At which pressure does the density of Si7Ge (Cmm2) reach 2.62 g/cm³, within 0.01 g/cm³? We answer this with Tersoff calculations in LAMMPS. Only a fixed set of settings can be used. These are 0, 1.5, 3 and 4.5 GPa.

The first run, at 0 GPa, gives 2.59 g/cm³. The last run gives a value that is too low. The next setting follows from the fact that pressure raises the density. It is 3 GPa, and it gives 2.67 g/cm³.

By a straight line through the last two runs, the target lies near 1.1 GPa. The nearest setting is 1.5 GPa. It yields 2.63 g/cm³. That is within the tolerance, so the search stops here.